For Zr2HfTiO8 (Immm), the biaxial strain in the (001) plane is varied until the density comes to 6.24 g/cm³ within 0.02 g/cm³. Runs use VASP 6.6.1 with PBEsol. Runs are possible only at -1.6, -0.8, 0, +0.8 and +1.6 %.

Run 1 at 0 %: 6.17 g/cm³.

The current value is too low. Since stretching a crystal usually lowers its density, the next run uses -1.6 %, which gives 6.34 g/cm³.

A straight line through the last two runs reaches the target at about -0.66 %. The nearest available setting, -0.8 %, gives 6.25 g/cm³.

That is close enough to 6.24 g/cm³, and no further runs are made.